At which thickness of a film with (11-20) faces does the mean nearest-neighbour distance of WSiC2 (R3m) come to 1.8929 Å, within 0.0010 Å? This is determined with PET-OMat-S in UPET. No settings other than 4.6, 6.2, 7.7 and 9.3 Å were considered in the runs.

A first run at 9.3 Å gives 1.8981 Å. A value that is too high was obtained in the first run, which used the extreme setting. Only one side is therefore left, and 7.7 Å is run next, giving 1.8931 Å. The target is thus met within the tolerance after two runs.